At which biaxial strain in the (11-20) plane does the density of Si3Ge4Sn3 (R3m) reach 4.58 g/cm³, within 0.01 g/cm³? Calculations with revTPSS in VASP answer this. Calculations are available only at 0, +1, +2 and +3 %.

A first run at 0 % yields 4.75 g/cm³. So far the result is too high, and stretching a crystal usually lowers its density. The search therefore continues with +1 %, giving 4.69 g/cm³. By a straight line through the last two points the target lies at about +2.8 %. The run at +3 %, nearest to it, gives 4.58 g/cm³. This meets the target of 4.58 g/cm³ within the tolerance after three runs.